## BaPtSb (P-6m2): share of Ba replaced by Sr required for a given density

Problem: at which share of Ba replaced by Sr does the density of BaPtSb (P-6m2) reach 8.655 g/cm³, within 0.009 g/cm³? Calculations with PBEsol in VASP 6.6.1 answer this. The calculations are restricted to the settings 0, 33.3, 66.7 and 100 %.

The search begins at 0 %, where the value is 8.738 g/cm³. The first run, made at the end of the available range, gave too high a value. This leaves the settings on one side only. Of these, 66.7 % is next, and it yields 8.591 g/cm³.

From the last two runs, a straight line puts the target near 38 %. Taking the closest setting, 33.3 %, gives 8.649 g/cm³. The tolerance is met, so no further run is needed.

The runs described above are listed below in the order in which they were made.

```
share replaced (%)	density (g/cm³)
0	8.738
66.7	8.591
33.3	8.649
```